Using PBE+D3(BJ) in VASP, we look for the biaxial strain in the (0001) plane at which Hf3Te4 (R-3m) reaches an in-plane stress of 1.17 GPa, allowing 0.10 GPa either way. Only a fixed set of settings is available for runs, namely -1.5, -0.75, +0.75 and +1.5 %.

At +0.75 %, the first calculation gives 0.71 GPa.

Running +1.5 % next gives 1.43 GPa. The choice of side comes from the fact that more stretching needs more tensile stress, and the value before it was too low. This search finishes without a setting inside the tolerance. The closest result is 1.43 GPa, from +1.5 %. The target of 1.17 GPa falls between the results of the neighbouring settings +0.75 % and +1.5 %, and a straight-line estimate places it near +1.23 %.